## Which of the crystals of four elements meets a target formation energy?

Which of 11 crystals of four elements has a formation energy of −0.921 eV/atom, within 0.030 eV/atom? To answer this, the formation energy is calculated candidate by candidate at the RPBE+D3 level using VASP 6.6.1. Each candidate is listed below together with its mean atomic mass, which is known beforehand.

| candidate | structure | mean atomic mass (u) |
|---|---|---|
| MgZn2CdSe4 | Pm | 72.92 |
| AlGaIn2Se6 | P-6m2 | 80.02 |
| In6Sb3AsP2 | P31m | 99.26 |
| Cu2ZnSnSe4 | I-4 | 78.38 |
| Mg2Hg4Te3Se3 | P3m1 | 122.56 |
| ZnCdSn2O6 | R3 | 51.12 |
| MgZn2CdTe4 | Pm | 97.23 |
| Ag3Bi2SbS6 | P-3m1 | 87.97 |
| MgZn2CdS4 | Pm | 49.46 |
| ZnCdGeS4 | Imma | 54.09 |
| AlGaIn2S6 | P-6m2 | 51.87 |

Earlier results for crystals of four elements indicate that those with a higher mean atomic mass mostly also have a higher formation energy, and this trend guides the choice of candidates.

We begin with ZnCdGeS4, for which the formation energy is −0.455 eV/atom.

With the value too high, a lower mean atomic mass is sought, and MgZn2CdS4 (49.46 u) is selected. It returns −0.933 eV/atom.

As this matches the target within the tolerance, the crystal sought has been found and the search terminates.